**Mean nearest-neighbour distance across crystals of three elements: progress toward a match**

Our aim was to identify, among 12 crystals of three elements, a crystal with a mean nearest-neighbour distance of 2.24 Å to within 0.03 Å. Each candidate's mean nearest-neighbour distance was calculated in turn with optB88-vdW in SIESTA 5.4.2. The mean atomic mass of every candidate is already known and is listed in the table below.

```
candidate,structure,mean atomic mass (u)
Y4Bi3Sb,Pm-3m,138.04
IrMoSi,half-Heusler,105.42
ScVO4,I4_1/amd,26.65
GaAgO2,R-3m,52.40
V6NiCu,Pm-3,53.49
Zr3CN,R3c,59.94
FeClO,Pmmn,35.76
Fe3Co3Pt2,Pmmm,91.81
ZrMoN2,R-3m,53.80
Mg2ZnO3,P-3m1,27.00
ZnHgS2,P3m1,82.52
In4Sb3P,P-43m,106.94
```

Among crystals of three elements, a higher mean atomic mass has generally gone together with a larger mean nearest-neighbour distance in earlier results, so the search was steered accordingly.

1. The search opened with Zr3CN, which gave 2.28 Å.
2. The result was too high. We therefore chose a candidate with a lower mean atomic mass, ZrMoN2 with 53.80 u, and obtained 2.24 Å.

With this result the sought crystal had been found, and no further candidates were examined.